Search over pressure for a set lattice parameter c in La2SO2 (P-3m1)

At what pressure does the lattice parameter c of La2SO2 (P-3m1) reach 6.8872 Å, within 0.0090 Å? Calculations with PBE in CP2K 2026.2 answer this. The choice of setting is limited to 0, 2, 4, 6 and 8 GPa.

Starting at 6 GPa gives a value of 6.8373 Å. A value that is too low calls for a change of setting. It is known that pressure usually shortens the lattice parameters. This points to 4 GPa. With 4 GPa, the value is 6.8811 Å. That is within the allowed distance from 6.8872 Å. The search is complete.